Which of 13 crystals of space group Pmn2_1 has a Young's modulus of 46 GPa, within 6 GPa? To answer this, the Young's modulus is computed for each candidate in turn, with PET-OMat-S in UPET 0.3.1.

The candidates and their volumes per atom, taken from earlier calculations, are as follows.

\begin{tabular}{lr}
\hline
candidate & volume per atom (Å³) \\
\hline
CoPtSiGe & 14.4 \\
SiCN2 & 9.1 \\
PtIrSiGe & 15.6 \\
CuAgAs2S2 & 21.8 \\
TiMnSi2 & 13.2 \\
NiPdSi2 & 13.6 \\
TiAlPdAs & 17.2 \\
NbPd2MoSi2 & 14.9 \\
MgCu2SiS4 & 19.0 \\
NiCuSi2 & 12.9 \\
NiIrSi2 & 13.5 \\
InNiPdSb & 18.7 \\
NiIrSiGe & 14.3 \\
\hline
\end{tabular}

In selecting candidates, use was made of the observation that crystals of space group Pmn2_1 with a larger volume per atom mostly have a lower Young's modulus, according to earlier results.

The first candidate is TiMnSi2, with a calculated Young's modulus of 205 GPa. The result lies above the target, so MgCu2SiS4, whose volume per atom is larger at 19.0 Å³, is calculated next. It yields 79 GPa. The straight line through the two latest results indicates a volume per atom of about 20.5 Å³. Among those left, CuAgAs2S2, at 21.8 Å³, is nearest. It yields 48 GPa. As the result lies within the tolerance, the search ended with this crystal.